### The biaxial strain in the (10-10) plane at which SrAuAs (P6_3/mmc) has the wanted strain normal to the plane

Which biaxial strain in the (10-10) plane puts the strain normal to the plane of SrAuAs (P6_3/mmc) at 0.8 %, within 0.2 %? Calculations with vdW-DF-C09 in SIESTA settle it. Runs are only available at -3, -1.5, +1.5 and +3 %.

The first run, at +1.5 %, gives −0.9 %. The value is too low, and since a crystal that is stretched in a plane usually gets thinner across it, the next run uses −1.5 %. It gives 0.9 %. This is within the tolerance, and the search is done. For exactly 0.8 %, interpolation gives about −1.33 %.